# Setting the mean nearest-neighbour distance of TiMo3C4 (C2/m) by biaxial strain in the (001) plane

The mean nearest-neighbour distance of TiMo3C4 (C2/m) depends on the biaxial strain in the (001) plane. Target: 2.1289 Å, tolerance 0.0005 Å. Each run is a PBEsol calculation in Quantum ESPRESSO 7.5. We can run at -1, -0.5, 0, +0.5 and +1 % and at no other setting.

Start at 0 %. Result: 2.1383 Å.

The last result was too high. The next step follows because stretching a crystal usually moves its atoms apart. It is -0.5 %, which gives 2.1338 Å.

A linear estimate puts the target near -1.04 %. The run at -1 %, the nearest available, gives 2.1290 Å.

The result is close enough to 2.1289 Å. The search ends here, after three runs.